At which biaxial strain in the (100) plane does the minimum direct gap of GaInAsP (Pm) reach 0.329 eV, within 0.007 eV? We answer this with calculations using PBEsol in VASP. The runs are limited to -1.2, 0, +1.2 and +2.4 %.

We start at 0 %. The result is 0.350 eV. We are above the target. With one run, the trend is unknown. The next run is at +1.2 % and gives 0.325 eV.

This result matches 0.329 eV within the tolerance. So the search is complete. By interpolation between the runs, the value 0.329 eV lies at about +1.01 %.